Goal: a mean nearest-neighbour distance of 2.412 Å (within 0.001 Å) for SiGe3 (P-4m2), reached by changing the shear strain between [100] and [001]. Calculations were done with PBEsol in GPAW. Calculations could be set up at 0, +1.5, +3 and +4.5 % and at no other settings.

A first run was made at 0 % and gave 2.424 Å. After the first run at the end of the range gave too high a value, the only settings left were on one side of it. We ran +1.5 % next. The result was 2.418 Å. Following a straight line through the last two points, the target should be reached near +3.0 %. We used +3 %, the nearest available setting, and obtained 2.412 Å. The value was within the tolerance, so we stopped after three runs.